## Search among crystals that contain magnesium for a target effective electron mass

Task: find which of 12 crystals that contain magnesium had an effective electron mass of 0.54 mₑ, within 0.03 mₑ. The effective electron mass was calculated with PBEsol in VASP 6.6.1, one candidate at a time. For each candidate the minimum direct gap had been calculated before. The table gives these values.

```
candidate,minimum direct gap (eV)
MgZrAl4N6 (Cm),3.47
Mg2SiH2O5 (Imm2),4.61
Mg2CdSe2S (Imm2),1.96
Mg3Ag2Se4 (P-43m),0.71
Ca2MgHgI2N2 (Cmm2),0.81
MgZn2Se3 (P3m1),1.43
MgCd5SeS5 (P3m1),0.94
MgCuHBr2 (P2/m),1.59
Mg3HgSe4 (P-43m),1.33
NaMgHI2 (P2/m),3.06
Mg10TeSe8S (Cm),1.80
LaLuMgO4 (Aem2),4.03
```

Among crystals that contain magnesium, a larger minimum direct gap had mostly gone with a larger effective electron mass in earlier results. The search was steered by this.

1. First candidate: Mg2CdSe2S. Its effective electron mass came out as 0.18 mₑ.
2. To bring the value up toward the target, a larger minimum direct gap was tried: LaLuMgO4, at 4.03 eV, which gave 1.24 mₑ.
3. Linear estimate from the last two results: target at a minimum direct gap of about 2.66 eV. Closest remaining candidate was NaMgHI2 (3.06 eV). Result: 0.48 mₑ.
4. A straight line through the last two results put the target at a minimum direct gap of about 3.14 eV. Of those left, MgZrAl4N6 came nearest (3.47 eV) and gave 0.96 mₑ.

The search ended without a match. The results so far and the rule guiding the search indicated that the wanted crystal should have a minimum direct gap between 3.06 eV and 3.47 eV, but none of the untried candidates fell in that range. The closest result was that of NaMgHI2, at 0.48 mₑ.